Which of 9 single layers has an in-plane Young's modulus of 54 N/m, within 5 N/m? The candidates are calculated one by one with PBE+D3 in CP2K 2026.2. Values of the mean nearest-neighbour distance, known from earlier calculations, are tabulated below for all candidates.

| candidate | mean nearest-neighbour distance (Å) |
|---|---|
| CdI2 | 3.03 |
| In2Se3 | 2.73 |
| BN | 1.45 |
| AlN | 1.80 |
| Al3BN4 | 1.62 |
| CdBr2 | 2.81 |
| Al2SeS | 2.39 |
| CdCl2 | 2.67 |
| AlBN2 | 1.54 |

Within single layers, earlier results show a lower in-plane Young's modulus mostly accompanying a larger mean nearest-neighbour distance, which guides the selection. A first calculation for CdBr2 yields 27 N/m. The result lies below the target. Moving to a smaller mean nearest-neighbour distance, the next candidate is CdCl2, at 2.67 Å, and it gives 28 N/m. With the value too low, AlN is chosen next for its smaller mean nearest-neighbour distance of 1.80 Å. Its result is 117 N/m. A straight line through the last two results puts the target at a mean nearest-neighbour distance of about 2.42 Å. Of the remaining candidates, Al2SeS comes nearest (2.39 Å), and it gives 77 N/m. The search ends here without a match. Taken together with the guiding rule, the results so far place the mean nearest-neighbour distance of the wanted crystal between 2.39 Å and 2.67 Å, yet none of the untried candidates falls in this interval. The closest result, obtained after four runs, was that of Al2SeS, at 77 N/m.